In this exercise, the transverse speed of sound of 12 crystals that contain mercury is calculated one candidate at a time, using PBEsol+D3(BJ) in SIESTA 5.4.2, until one comes within 0.010 km/s of 1.486 km/s. We already know the mean atomic mass of all the candidates. The values are listed below.

```
candidate           mean atomic mass (u)
Cd2HgSe3 (P3m1)                    110.4
AlHgAsSe (R3m)                      95.4
Zn2HgTe2Se (I-4m2)                 110.9
Cd4HgSe5 (I-4m2)                   104.5
ZnHgSe2 (P-4m2)                    106.0
HgTe (wurtzite)                    164.1
Cu2HgSnSe4 (I-4)                    95.3
Cd3HgSe2S2 (Pmm2)                   95.0
Cd2HgTe3 (P3m1)                    134.7
HgS (zinc blende)                  116.3
Mg2HgTe2Se (I-4m2)                  97.2
HgCdSe2 (P-4m2)                    117.7
```

In earlier results for crystals that contain mercury, crystals with a higher mean atomic mass have usually had a lower transverse speed of sound. The search makes use of this trend. We start with HgS. Its transverse speed of sound is calculated to be 1.295 km/s. This is too low, so the next candidate should have a lower mean atomic mass: AlHgAsSe, with 95.4 u. It gives 1.945 km/s. From a straight line through the two most recent results, we need a mean atomic mass of about 110.2 u. Cd2HgSe3, with 110.4 u, is the closest of the remaining candidates and gives 1.335 km/s. A linear estimate from the last two results suggests a mean atomic mass of about 106.7 u. Among those left, ZnHgSe2 is nearest, with 106.0 u. Its result is 1.492 km/s. This crystal meets the requirement, so no further candidates need to be checked.